The question to be answered is at which thickness of a film with (10-10) faces the density of states near the Fermi level of Li5Al4 (P-3m1) reaches 0.266 states/eV per atom, within 0.008 states/eV per atom. It is answered by calculations with PBE+D3(BJ) in VASP. Before the values were computed, the structures were relaxed with PBEsol. It is assumed that runs are possible at 3.8, 7.7, 11.5 and 15.4 Å and at no other settings.

The search is begun at 7.7 Å, where 0.345 states/eV per atom is found. The value exceeds the target, but one run does not show which way to go. A further run at 3.8 Å is made, and 0.441 states/eV per atom is obtained. A step in the opposite direction is required, and so 11.5 Å is chosen. It yields 0.293 states/eV per atom. A further step in the same direction is needed. At 15.4 Å, the calculation gives 0.271 states/eV per atom. This value is accepted, as it lies within the tolerance of the target.